Which of 12 crystals of four elements has a Debye temperature of 240 K, to within 10 K? The Debye temperature is calculated for one candidate after another with PET-OMAD-S in UPET 0.3.1.

Listed here is volume per atom for the candidates, as found in earlier calculations.

```
candidate	structure	volume per atom (Å³)
Al3InSb3As	Pm	28.75
Al2GaInSb4	P-42m	30.23
ZrHf2C2N	P3m1	12.11
ZnBeCdTe3	Cc	27.71
Sc3AlGaN5	Cm	10.29
Ca2WMoO8	I-4	12.78
Al6AsPN4	P3m1	13.38
YTi2S4I	P4/mmm	24.66
Ta5NbC3N3	Amm2	11.61
CsKPdCl4	Imma	32.38
HfVMoC2	R3m	11.78
LaNi2B2C	I4/mmm	11.44
```

For crystals of four elements, earlier results indicate that Debye temperature mostly falls where volume per atom is larger. The search uses this to pick candidates. Starting with Sc3AlGaN5, the calculation gives 805 K. Since the result is too high, Al2GaInSb4 is chosen next for its larger volume per atom of 30.23 Å³, and it gives 244 K. Being within the tolerance, this crystal concludes the search.